The task is to find the pressure at which CdPtH6 (R-3) has a band gap of 0.92 eV, to within 0.02 eV. I use PBEsol in GPAW for the runs. Calculations can be run at 0, 1.5, 3 and 6 GPa, but not at values in between or beyond these.

At 0 GPa, the first calculation yields 0.77 eV. Because the first run, at the end of the range, gave a value that was too low, I could only move in one direction. I chose 3 GPa and obtained 1.01 eV.

A straight line through the last two runs reaches the target at about 1.9 GPa. The nearest available setting is 1.5 GPa, which gives 0.91 eV. The search is complete after three runs, as the result falls within the tolerance.